For PdPtSi2 (Pmn2_1), the question is which biaxial strain in the (001) plane gives a mean nearest-neighbour distance of 2.4230 Å, within 0.0008 Å. Calculations with LDA, run in VASP 6.6.1, are used to answer it. The runs were limited to -1.6, -0.8, 0, +0.8 and +1.6 %, and any answer has to be chosen from among these settings.

At 0 %, the starting point, the result is 2.4146 Å.

Because stretching a crystal usually moves its atoms apart, a result that is too low tells us which side to search on. The next run uses +1.6 % and gives 2.4226 Å. Since this lies within the tolerance, the search is finished.